### Finding a crystal with a given band gap among crystals of space group Pm that contain phosphorus

Calculations with r2SCAN (GPAW) were run on one candidate after the other to find which of 10 crystals of space group Pm that contain phosphorus has a band gap of 0.837 eV, with a tolerance of 0.040 eV. Prior to computing the properties, each structure was relaxed with PBEsol. Already available for all candidates is the mean atomic mass, as listed here.

| candidate | mean atomic mass (u) |
|---|---|
| Ga6In6SbAs2P9 | 69.1 |
| Ga2In2As3P | 78.1 |
| AlGaIn5BP8 | 58.1 |
| Al2In2SbAsP2 | 67.8 |
| AlGa2BP4 | 37.6 |
| Ga5In3P8 | 58.8 |
| AlGaAsP | 50.7 |
| Li8Ga2Au4AsP | 68.0 |
| GaInP2 | 61.6 |
| Al3Ga3Sb2As2P2 | 62.1 |

Earlier results for crystals of space group Pm that contain phosphorus show that those with a higher mean atomic mass mostly have a smaller band gap. This trend guided the choice of candidates.

1. The first candidate is GaInP2, with a calculated band gap of 1.341 eV.
2. The value lies above the target. The search therefore moves to Ga6In6SbAs2P9, whose mean atomic mass of 69.1 u is higher, and obtains 0.786 eV.
3. Next, Li8Ga2Au4AsP is chosen, since its mean atomic mass of 68.0 u lies nearest to 68.4 u, where a straight line through the last two results meets the target. It gives 0.000 eV.
4. The result for Li8Ga2Au4AsP moved away from the target, contrary to the rule of thumb, so the mean atomic mass is evidently not all that counts. Since the value falls short, a candidate with a lower mean atomic mass comes next. That is Al3Ga3Sb2As2P2 (62.1 u), which gives 1.004 eV.
5. Too high. A crystal with a higher mean atomic mass is chosen, Al2In2SbAsP2 (67.8 u), and gives 0.837 eV.

This crystal is therefore the one sought, and the search ends here.